We search 8 crystals of space group I-4m2 for a maximum zone-centre phonon frequency without LO shift of 169.7 cm⁻¹, allowing a deviation of 20.0 cm⁻¹. The calculations, one candidate at a time, use SevenNet-0 in SevenNet.

The following table shows the known mean atomic mass of all candidates.

```
candidate     mean atomic mass (u)
HfSiO4                        45.1
Al2CuPSe2                     51.1
Al2Ga3Sb2As3                  73.1
CoNiCu2                       61.2
LuTaSiGeO8                    48.7
ScGeSbSe4                     79.3
GaIn4Bi3As2                  130.6
GeBi2Te4                     143.0
```

Earlier results for crystals of space group I-4m2 show that those with a higher mean atomic mass mostly have a lower maximum zone-centre phonon frequency without LO shift, and we use this to guide the choice of candidates.

1. The calculation for Al2Ga3Sb2As3, our first candidate, yields 313.9 cm⁻¹.
2. Since we are above the target, the next candidate should have a higher mean atomic mass. We choose ScGeSbSe4, whose mean atomic mass is 79.3 u, and get 159.6 cm⁻¹.

With this result the search is over, because this crystal is the one being sought.